Task: determine the share of N replaced by P for which the heat capacity at 300 K of AlN (wurtzite) equals 16.70 J/(K·mol of atoms) to within 0.30 J/(K·mol of atoms), using PET-OMAD-S calculations in UPET. Only 0, 16.7, 66.7, 83.3 and 100 % may be used as settings for the runs.

A first calculation at 66.7 % yields 19.33 J/(K·mol of atoms).

Since the result exceeds the target and one run gives no direction, we next try 16.7 % and obtain 16.69 J/(K·mol of atoms). That is close enough to the target, so we stop here.